### Finding the right share of Zr replaced by Hf for the lattice parameter a of Zr (P6/mmm)

The goal is to find the share of Zr replaced by Hf at which the lattice parameter a of Zr (P6/mmm) comes to 4.9779 Å, give or take 0.0030 Å. The tool for this is PBEsol, run in VASP. The calculations could be run only at 0, 16.7, 50 and 83.3 %.

A first run at 83.3 % returns 4.9190 Å. The first run sat at one end of the range of settings, and its result came out too low. That leaves settings on one side only. The next run, at 16.7 %, gives 4.9607 Å.

The change went the right way without arriving. So the next run moves on to 0 %. It returns 4.9762 Å. This meets the target closely enough, and the search ends.